Biaxial strain in the (0001) plane required for a given mean nearest-neighbour distance of AlGaAsN (P3m1)

The biaxial strain in the (0001) plane is sought at which AlGaAsN (P3m1) has a mean nearest-neighbour distance of 2.084 Å, with a tolerance of 0.001 Å. Calculations with PET-OMAD-S in UPET decide the question. The set of permitted settings is restricted to -3, -2, -1 and 0 %.

The first run, at 0 %, gives 2.088 Å. The current result is too high, and stretching a crystal usually moves its atoms apart. The search therefore moves to −2 %. Result: 2.080 Å. Assuming a straight line through the last two results, the target lies near −1.0 %. The run is made at the closest available setting, −1 %, and gives 2.084 Å. The deviation from 2.084 Å is within the tolerance. The search is complete after three runs.